### Screening crystals of space group Pm-3n for a target longitudinal speed of sound

To find which of 16 crystals of space group Pm-3n reaches a longitudinal speed of sound of 4.72 km/s within 0.10 km/s, candidates are calculated in turn with r2SCAN in the unnamed code.

Each candidate's mean atomic mass, which is already available, is given in the table below.

| candidate | mean atomic mass (u) |
|---|---|
| Mo3Ge | 90 |
| Nb3Si | 77 |
| Nb3Ni | 84 |
| Nb3Sb | 100 |
| Cr3Si | 46 |
| Zr3Al | 75 |
| AlW3 | 145 |
| V3Si | 45 |
| Nb3Ir | 118 |
| V3Ni | 53 |
| Mo3Si | 79 |
| Hf3Ge | 152 |
| AgMo3 | 99 |
| Nb3Bi | 122 |
| Ta3Si | 143 |
| Fe3As | 61 |

The search is guided by a trend seen in earlier results for crystals of space group Pm-3n, where a higher mean atomic mass mostly comes with a lower longitudinal speed of sound.

For V3Si, the first candidate, the result is 6.69 km/s. Since the last result is too high, Nb3Sb is chosen next for its higher mean atomic mass of 100 u. The calculation gives 5.72 km/s. As the result exceeds the target, we turn to a crystal with a higher mean atomic mass, namely Ta3Si (143 u), which yields 4.71 km/s. The result falls within the tolerance, so this crystal is the one sought, found after three runs.